### Ionisation energy of CdHgTeSe (P3m1) as a function of thickness of a film with (11-20) faces

For CdHgTeSe (P3m1), we look for the thickness of a film with (11-20) faces at which the ionisation energy equals 5.50 eV within a tolerance of 0.01 eV. The answer is found by running PBE calculations in the unnamed plane-wave code at several settings. Because runs are possible only at 4.5, 6.8, 9.1 and 11.4 Å, any setting outside this list lies beyond what the data set can address.

Starting at 11.4 Å, the value obtained is 5.24 eV.

The search began at one end of the settings, where the result turned out too low. Only one direction was left open after that, and the following run, at 9.1 Å, gave 5.39 eV.

Since the last change helped but did not go far enough, the next calculation is placed at 6.8 Å, beyond the previous setting. It gives 5.44 eV.

Moving in the same direction as before, since the previous step fell short, the next run at 4.5 Å yields 5.50 eV.

With this the search was complete, since the result is within the tolerance.